## Finding the pressure that gives Al2Cu (antifluorite) a chosen Fermi velocity

For Al2Cu (antifluorite), we searched for the pressure at which the Fermi velocity equals 12.03 ×10⁵ m/s to within 0.01 ×10⁵ m/s, using r2SCAN as implemented in VASP. Only the settings 0, 5, 10 and 20 GPa are accessible in these calculations.

The first run, at 0 GPa, gives 11.88 ×10⁵ m/s.

Because the first run was made at an extreme setting and its value came out too low, the search can move in one direction only. With 10 GPa, the result is 11.96 ×10⁵ m/s.

A straight line through the last two runs reaches the target at about 18.7 GPa. The nearest available setting is 20 GPa, which gives 12.03 ×10⁵ m/s.

This is within the tolerance, so the search is complete.